Target density for PtMo3 (Pm-3n): a scan over biaxial strain in the (001) plane

The aim is to find the biaxial strain in the (001) plane at which the density of PtMo3 (Pm-3n) reaches 13.264 g/cm³, within 0.040 g/cm³. Calculations with MS1 in VASP answer this. Only the settings -2, -1, 0, +1 and +2 % were available for the runs.

A first calculation at 0 % returns 13.076 g/cm³. The value obtained so far is too low. Since stretching a crystal usually lowers its density, the search moves to −1 %. This run gives 13.254 g/cm³. The result falls within the tolerance. In total, the search took two runs.